The aim is to find the biaxial strain in the (001) plane at which CrMoN2 (Pmm2) has a density of 8.261 g/cm³, to within 0.009 g/cm³. Each trial setting is calculated with PBEsol using Quantum ESPRESSO 7.5. Runs are available at -1.5, -1, -0.5 and 0 % and at no other settings.

We begin at 0 % and obtain 8.208 g/cm³.
The value obtained so far is too low. Since stretching a crystal usually lowers its density, the next run uses -1 %, which gives 8.323 g/cm³.
The linear estimate from the last two runs is about -0.46 %. The nearest setting we can use is -0.5 %, and it gives 8.265 g/cm³.
The result is close enough to the target of 8.261 g/cm³, and no further runs are needed.